Which of 11 point defects in crystals that contain aluminium has a maximum gap near the Fermi level of 0.88 eV, to within 0.10 eV? The maximum gap near the Fermi level is calculated with LDA in VASP, one candidate at a time. We begin with the distance to the site's neighbours of each candidate, known from previous calculations and set out below.

```
candidate  crystal structure                      defect  mean distance to neighbours (Å)
LiAlO2                  R-3m  Zn-doped, cell of 64 atoms                            2.189
AlN                 wurtzite  Cd-doped, cell of 36 atoms                            2.146
InAlN2                  P3m1  Ga-doped, cell of 36 atoms                            1.991
Al3AsP2                 Imm2  Ga-doped, cell of 30 atoms                            2.374
AlGaB2N4                P3m1   C-doped, cell of 32 atoms                            1.537
ScAl5N6                   R3  Zn-doped, cell of 48 atoms                            2.005
ScAl2GaO6                 R3  Sn-doped, cell of 40 atoms                            2.187
GaAlSb2                  R3m  Zn-doped, cell of 28 atoms                            2.589
Al6As5P                   Cm  Sb-doped, cell of 24 atoms                            2.574
YAlGaN3                   Cm  Ge-doped, cell of 36 atoms                            1.858
Al2BiSb                  R3m  Te-doped, cell of 28 atoms                            2.762
```

For point defects in crystals that contain aluminium, earlier results indicate that the maximum gap near the Fermi level is mostly smaller where the distance to the site's neighbours is larger. We let this steer the search.

1. For the first candidate, Zn-doped ScAl5N6, we obtain a maximum gap near the Fermi level of 3.62 eV.
2. To bring the value down, we move to Sb-doped Al6As5P, whose distance to the site's neighbours of 2.574 Å is larger. Its result is 1.02 eV.
3. A linear estimate from the last two results points to a distance to the site's neighbours of roughly 2.605 Å. Among those not yet tried, Zn-doped GaAlSb2 lies nearest with 2.589 Å, and we obtain 0.43 eV.

After three runs, the position is as follows. The search rule and the values already obtained place the wanted distance to the site's neighbours between 2.574 Å and 2.589 Å, yet no remaining candidate lies within those limits. The nearest we came was Sb-doped Al6As5P, with 1.02 eV.